# Finding the pressure that gives Na4TeO5 (P-1) a chosen band gap

The aim is to find the pressure at which the band gap of Na4TeO5 (P-1) reaches 2.694 eV, within 0.040 eV. Calculations with PBE in VASP answer this. The calculations are available only at the following settings: 0, 4, 8, 12 and 16 GPa.

The search begins at 0 GPa, which gives 1.960 eV. The first run was made at an extreme setting. Its result was too low. This left only the settings on one side as candidates. The next choice was 4 GPa, which gave 2.174 eV. A linear estimate from the last two results points to about 13.7 GPa. The run at 12 GPa, the closest available setting, gives 2.518 eV. Following a straight line through the two latest results, the target should lie near 16.1 GPa. The run is made at 16 GPa and yields 2.666 eV. The target was 2.694 eV, and this result lies within the tolerance. The search therefore ends.